**Finding the thickness of a hydrogen-capped film with (10-10) faces at which C (P6_3/mmc) reaches a target ionisation energy**

The ionisation energy of C (P6_3/mmc) depends on the thickness of a hydrogen-capped film with (10-10) faces. Using PBEsol in VASP, we search for the setting that brings it to 3.5 eV, within 0.1 eV. Each run must use one of the following settings: 4.3, 6.5, 8.7 and 10.8 Å.

The first run, at 10.8 Å, gives 2.9 eV. An extreme setting was tried first. Its result falls short of the target, which leaves settings on one side only. Next: 6.5 Å, with 3.2 eV. The last step went in the right direction but not far enough, so the next run is made further on, at 4.3 Å. It gives 3.6 eV. The result falls within the tolerance, and the search stops after three runs.